### Locating a crystal with a set volume per atom among crystals of space group Immm

Which of 13 crystals of space group Immm has a volume per atom of 17.8 Å³, within 0.6 Å³? Candidates are run in turn with PBE in VASP 6.6.1.

The known mean atomic mass of each candidate is listed below.

| candidate | mean atomic mass (u) |
|---|---|
| Zr2VCN2 | 46 |
| ZrTiGe2Se8 | 76 |
| Dy3Co4Sn4 | 109 |
| Ti3SiO8 | 25 |
| SrNi2P2 | 53 |
| LuNiGe2 | 95 |
| Tb8Fe5B12 | 67 |
| Zr2HfO6 | 51 |
| K3BrCl2 | 45 |
| Tm2ZrV3Ge6 | 85 |
| HfFeSi2 | 73 |
| TmV2Fe10 | 64 |
| YAl2N3 | 31 |

In earlier results for crystals of space group Immm, mean atomic masses and volumes per atom mostly moved in the same direction: a higher mean atomic mass, a larger volume per atom. This trend guides the selection here. The search begins with YAl2N3, for which the result is 10.8 Å³. Since the result is below target, SrNi2P2 is chosen for its higher mean atomic mass of 53 u. It gives 16.5 Å³. By a linear estimate the target corresponds to a mean atomic mass of about 58 u. The nearest remaining candidate, TmV2Fe10 (64 u), gives 12.8 Å³. Against the rule of thumb, the result for TmV2Fe10 increased the distance to the target. Mean atomic mass does not account for everything, so further candidates are calculated. Since the result is below target, Tm2ZrV3Ge6 is chosen for its higher mean atomic mass of 85 u. It gives 17.7 Å³. The value agrees with 17.8 Å³ within tolerance, which identifies this crystal as the one being searched for.